Which share of Cl replaced by Br gives TiCl2F2 (Cmmm) the wanted mean nearest-neighbour distance

This entry searches for the share of Cl replaced by Br at which TiCl2F2 (Cmmm) has a mean nearest-neighbour distance of 2.128 Å, within 0.002 Å. All runs use PBE+D3(BJ) in the unnamed plane-wave code. Runs are available only at 0, 33.3, 66.7, 83.3 and 100 %.

The first run is at 83.3 %. It gives 2.120 Å. The result is too low. One point does not give a direction. So the next run is at 66.7 %, giving 2.108 Å.

By a straight line through the last two results, the target lies near 94 %. So the next run is at 100 %. It gives 2.132 Å. The search ends without a match. 83.3 % and 100 % are neighbours, and 2.128 Å falls between their results. Neither is close enough. Closest: 100 % at 2.132 Å. Linear interpolation puts the target near 94 %.